The question here: at what biaxial strain in the (010) plane does the volume per atom of IrRuO4 (Cmmm) reach 10.19 Å³, within 0.02 Å³? We answer it with r2SCAN calculations in GPAW 26.7.0. In this set of calculations, runs are possible at -2.4, -1.6, -0.8 and 0 % and nowhere in between.

A first run at -2.4 % comes out at 10.08 Å³. The current value is too low. From physics, stretching a crystal usually gives it more volume, so the search moves on to -1.6 %. The result is 10.20 Å³. This is within the tolerance, and no further runs are needed.